In this section, 8 crystals of space group R3m were searched for one with a density of 5.7 g/cm³ to within 0.1 g/cm³. The runs were made one after another with PBE in VASP. The mean atomic mass of each candidate was already known and is listed in the following table.

| candidate | mean atomic mass (u) |
|---|---|
| TaCu3SeS3 | 68 |
| MgZn3CdO5 | 41 |
| BaCeO2F2 | 58 |
| Ga3AlAs4 | 67 |
| Mo4Ge3Sn | 90 |
| Mg2Hg3Te4Se | 124 |
| InAuSeS | 106 |
| MgGeN2 | 31 |

For crystals of space group R3m, earlier work had found that the density tended to be higher when the mean atomic mass was higher. This served as a guide in choosing candidates.

The search began with Mg2Hg3Te4Se, which gave 6.0 g/cm³.

This was too high, so a crystal with a lower mean atomic mass was taken next: InAuSeS, whose mean atomic mass was 106 u. It gave 8.2 g/cm³.

Contrary to the rule of thumb, InAuSeS gave a value further from the target. The mean atomic mass was thus not the only factor, and the search continued. Since the result was too high, the search moved to BaCeO2F2, a crystal with a lower mean atomic mass of 58 u. Its value was 5.7 g/cm³.

This crystal matched the target, and the search was complete after three runs.